There are 9 films with (110) faces to choose from. We want one with an ionisation energy of 4.65 eV, give or take 0.10 eV. We calculate one candidate at a time with PBE in SIESTA. Before these calculations, the structures had been relaxed with a different method, PBEsol. The table below lists the band gap of each candidate. These values come from earlier calculations.

```
candidate       crystal structure             film  band gap (eV)
Mg2As2O7(110)                C2/m           10.2 Å           3.40
GaSb(110)             zinc blende           13.0 Å           0.52
TiO2(110)                    C2/m            7.1 Å           2.85
SrTe(110)               rock salt           14.0 Å           1.82
Cs2PdF6(110)                Fm-3m           12.6 Å           2.02
Ca3CdO4(110)               P4/mmm           11.9 Å           2.02
Mg2ZnSnO4(110)               I4mm            8.7 Å           2.01
SiGe(110)             zinc blende  5.9 Å, H-capped           1.62
NaLaS2(110)              I4_1/amd            8.1 Å           2.38
```

Earlier results for films with (110) faces show a trend. Those with a larger band gap mostly have a higher ionisation energy. I used this to choose the next candidate.

For GaSb(110), the first candidate, we get 4.34 eV.

The value is too low, so the next crystal needs a larger band gap. We try SiGe(110) (1.62 eV) and get 4.67 eV.

This is within the tolerance of the target. So this is the crystal we were looking for.